Matching a set longitudinal speed of sound within crystals that contain zinc

One candidate at a time, calculations with PBEsol in the unnamed code determine the longitudinal speed of sound until one of 10 crystals that contain zinc gives 7.001 km/s within 0.100 km/s.

Below, the table shows the mean atomic mass of each candidate, available beforehand.

| candidate | mean atomic mass (u) |
|---|---|
| MgZnSn (half-Heusler) | 69.46 |
| Zn2AlAgSO3 (Cm) | 43.21 |
| Zn2AlAgSe3S (Cm) | 66.82 |
| Zn3TeSeS (P3m1) | 72.46 |
| Zn2Ge (antifluorite) | 67.80 |
| Zn2SiO4 (Pbam) | 31.83 |
| Zn5Se2S3 (I-4m2) | 58.10 |
| ZnCu2SiSeS3 (Cm) | 49.46 |
| Zn4BeSe5 (I-4) | 66.54 |
| ZnGa2O4 (spinel) | 38.40 |

Among crystals that contain zinc, a higher mean atomic mass mostly goes with a lower longitudinal speed of sound, according to earlier results. The search uses this to choose candidates.

A calculation for Zn2AlAgSO3, the first candidate, gives a longitudinal speed of sound of 5.350 km/s.

Too low. A candidate with a lower mean atomic mass follows, namely Zn2SiO4 at 31.83 u, and yields 6.950 km/s.

This matches the target of 7.001 km/s, and the search ends after two runs.